This entry tracks the search for the pressure that brings the density of AlBN2 (P-62m) to 2.586 g/cm³, within 0.010 g/cm³, using rev-vdW-DF2 calculations in VASP. Runs exist for 0, 1, 2 and 4 GPa and for no other settings.

We start at 1 GPa, which gives 2.527 g/cm³.

So far the result is too low. We know that pressure raises the density, so the search moves to 2 GPa. That run gives 2.586 g/cm³. This lands within the tolerance around the target of 2.586 g/cm³, so no further runs are needed.